NaBr (rock salt): adjusting pressure to obtain a required band gap

The band gap of NaBr (rock salt) is to be brought to 4.2 eV, within 0.1 eV, by adjusting the pressure. All runs use LDA in FLEUR. The crystal structures had been relaxed beforehand with PBEsol. Only the settings 0, 1.5, 3 and 6 GPa are accessible to the calculations.

The first run, at 1.5 GPa, gives 4.0 eV.

A second run is needed to find the direction, the first value being too low. It is made at 3 GPa and gives 4.2 eV. With this result inside the tolerance, the search stops.